Locating the pressure that gives WC (WC type) a chosen lattice parameter c

This brief seeks the pressure that brings the lattice parameter c of WC (WC type) to 2.821 Å within 0.001 Å, using PBEsol in VASP 6.6.1. Runs can be performed only at 0, 4, 8 and 12 GPa.

First run: 2.807 Å at 12 GPa. The value so far is too low. Since pressure usually shortens the lattice parameters, the next setting is 4 GPa, which gives 2.821 Å. The result is close enough to the target, and no further runs are needed.